## Finding the strain along [0001] under uniaxial stress that gives YScN2 (P3m1) a chosen volume per atom

We want to find the strain along [0001] under uniaxial stress at which YScN2 (P3m1) has a volume per atom of 13.26 Å³, give or take 0.01 Å³. To do so, we run calculations with PET-MAD-S 1.6 in UPET. The calculations can only be carried out at a fixed set of settings, namely 0, +1, +2 and +3 %.

The search opens at 0 %, with a result of 12.99 Å³.
With the current result too low, physics offers a clear hint: stretching a crystal usually gives it more volume. Following that hint, the search moves to +1 %, which gives 13.08 Å³.
A linear estimate from the last two runs puts the target near +3.0 %. The nearest setting we can use is +3 %, and it yields 13.26 Å³.
This is close enough to the target of 13.26 Å³, so the search stops after three runs.